**Solution: choosing one of the crystals that contain tantalum by its density**

The task is to pick from 9 crystals that contain tantalum one whose density is 11.049 g/cm³, to within 0.300 g/cm³. I run LDA calculations in VASP 6.6.1 for one candidate after another. For every candidate the mean atomic mass is known beforehand:

```json
[
  {"candidate": "Ca2ScTaO6", "structure": "Fm-3m", "mean atomic mass (u)": 40},
  {"candidate": "Ta3Nb3C4", "structure": "P3m1", "mean atomic mass (u)": 87},
  {"candidate": "Ta3WC4", "structure": "C2/m", "mean atomic mass (u)": 97},
  {"candidate": "Ba2TaRuO6", "structure": "P4/mmm", "mean atomic mass (u)": 65},
  {"candidate": "TaAlRu2", "structure": "Heusler", "mean atomic mass (u)": 103},
  {"candidate": "TaNbMo2O8", "structure": "Cmm2", "mean atomic mass (u)": 49},
  {"candidate": "TaAlN", "structure": "P4/nmm", "mean atomic mass (u)": 74},
  {"candidate": "Ta5Mo3", "structure": "R32", "mean atomic mass (u)": 149},
  {"candidate": "TaNb2W5", "structure": "I4/mmm", "mean atomic mass (u)": 161}
]
```

Among crystals that contain tantalum, a higher mean atomic mass has mostly gone with a higher density in earlier results, and this guides my choice.

I begin with TaAlN and get a density of 9.636 g/cm³.

Since that falls short, I pick Ta3Nb3C4, with the higher mean atomic mass of 87 u. Its result is 11.211 g/cm³.

This crystal meets the requirement, and the search ends.